ZrTaNb4N6 (C2/m), mean nearest-neighbour distance. Want 2.1979 Å, within 0.0010 Å. Will scan pressure. PET-OMat-S calculations in UPET. Settings are limited to 0, 2.5, 5 and 7.5 GPa. Other values cannot be run.

Run 1, at 2.5 GPa, gives 2.2037 Å. So far the value is too high. We know that pressure usually brings the atoms closer together. That points to 5 GPa, which gives 2.1974 Å. This is within the tolerance of the target. The search ends. Interpolated: 2.1979 Å exactly at about 4.80 GPa.